### Crystals of four elements: looking for a given band gap

Our goal is a band gap of 0.8 eV, within 0.1 eV, among 13 crystals of four elements. We run TASK in GPAW 26.7.0 on one candidate at a time. We did not relax the structures with the same method. They had already been relaxed with PBE. For every candidate, the mean atomic mass is known beforehand and listed here.

| candidate | structure | mean atomic mass (u) |
|---|---|---|
| AlGaSbAs | R3m | 73 |
| YGa2InO6 | R3 | 44 |
| ZrHfSi2O8 | I-4m2 | 38 |
| MgZnSeS | P3m1 | 50 |
| Sr2ZrTiO6 | Amm2 | 41 |
| HfTiPb2O6 | Amm2 | 74 |
| CaZnAsI | Pmm2 | 77 |
| BiSb3Te4Se2 | Pm | 124 |
| Si4Ge6SnPb | C2 | 73 |
| Ba2HfTiO6 | Fm-3m | 60 |
| Zn4TeSe2S | Pm | 72 |
| SrMg2FeH8 | P-3m1 | 17 |
| GeSn2Te2Se | P3m1 | 107 |

Within crystals of four elements, earlier results link the two properties. Crystals with a higher mean atomic mass mostly have a smaller band gap, and we pick the next candidate with this in mind.

1. We start with CaZnAsI, which gives 2.4 eV.
2. That is too high, so we move to a crystal with a higher mean atomic mass: GeSn2Te2Se, at 107 u. It gives 0.8 eV.

This is the crystal we were looking for, so the search stops here.